To find the strain along [1-100] under uniaxial stress that brings the volume per atom of Si2GeSn (R3m) to 24.362 Å³ (within 0.020 Å³), I ran a series of r2SCAN calculations in VASP 6.6.1. The only settings I can do runs at are 0, +0.8, +1.6 and +2.4 %.

My first run was at 0 %, which gives 24.233 Å³. So far the value is too low. We know that stretching a crystal usually gives it more volume, so the next setting I tried was +1.6 %. It gave 24.469 Å³.

A straight line through the last two runs reaches the target at about +0.87 %. The nearest setting I can use is +0.8 %, which gives 24.349 Å³. That is within the tolerance, so I stopped there.